The question is at which thickness of a hydrogen-capped film with (111) faces the electron affinity of Ge (diamond) reaches 4.071 eV, within 0.006 eV. I answered it with r2SCAN calculations in VASP. These runs start from structures that had already been relaxed with PBE. We can run the calculations at 6.7, 10, 13.3 and 16.6 Å and at no other setting.

I started at 6.7 Å, which gives 3.997 eV. The first result, taken at the outermost setting, was under the target. The search can only move one way from there, so 13.3 Å followed, giving 4.086 eV. The target lies between the results at 6.7 Å and 13.3 Å, so the next run is at 10 Å, between the two. It gives 4.070 eV. The value is acceptably close to 4.071 eV, so no further runs are needed.